The aim was to find the pressure at which the mean nearest-neighbour distance of AlN (wurtzite) reached 1.8863 Å, within 0.0010 Å. Calculations with PBE in CP2K 2026.2 were used. Runs were possible only at 0, 2, 4 and 8 GPa.

At 8 GPa, the first run gave 1.8748 Å. It is known that pressure usually brings the atoms closer together. Because the current value was too low, 4 GPa was chosen next. It gave 1.8866 Å. This was within the tolerance, and the search for 1.8863 Å ended after two runs. Interpolating between runs, exactly 1.8863 Å would have been reached at about 4.10 GPa.